Calculations with LDA, performed in SIESTA, are used to determine the biaxial strain in the (0001) plane at which Si7Ge3 (R3m) attains a minimum direct gap of 0.55 eV, to within 0.02 eV. These calculations start from structures that had already been relaxed with PBEsol. The set of settings at which calculations were possible is limited to -1, 0, +1 and +2 %.

The search begins at +1 %, where the value obtained is 0.77 eV. This value is too high. Since a single run does not indicate in which direction to proceed, a second calculation is made at −1 %, which yields 1.04 eV. Drawing a straight line through the two most recent results suggests about +2.6 %. The run is therefore made at +2 %, the nearest available setting, and yields 0.56 eV. The target is thus reached within the tolerance, and the search ends here.